## Matching a required heat capacity at 300 K within crystals of space group Pm-3n

Among 10 crystals of space group Pm-3n, one with a heat capacity at 300 K of 24.00 J/(K·mol of atoms), within 0.07 J/(K·mol of atoms), is sought. Calculations use PBEsol in VASP, one candidate per run.

Known mean atomic mass for all candidates:

\begin{tabular}{lr}
\hline
candidate & mean atomic mass (u) \\
\hline
Cr3Ga & 56 \\
Mo3Si & 79 \\
V3Pt & 87 \\
W3Si & 145 \\
Nb3Os & 117 \\
Nb3Rh & 95 \\
Ti3Sb & 66 \\
Cr3Si & 46 \\
Cr3Ge & 57 \\
V3Ir & 86 \\
\hline
\end{tabular}

For crystals of space group Pm-3n, earlier results show that those with a higher mean atomic mass mostly have a higher heat capacity at 300 K. The next candidate is chosen on this basis.

Starting with V3Ir, the calculated heat capacity at 300 K is 23.39 J/(K·mol of atoms).

The result is below the target, so the next candidate has a higher mean atomic mass: Nb3Rh, at 95 u. It gives 24.41 J/(K·mol of atoms).

From a straight line through the two latest results, the target corresponds to a mean atomic mass of about 91 u. The next candidate is V3Pt, at 87 u, with a result of 24.11 J/(K·mol of atoms).

The mean atomic mass window set by the results and the search rule, 86 u to 87 u, contains no untried candidate, so the search ends without a match. The closest result was for V3Pt, which gave 24.11 J/(K·mol of atoms).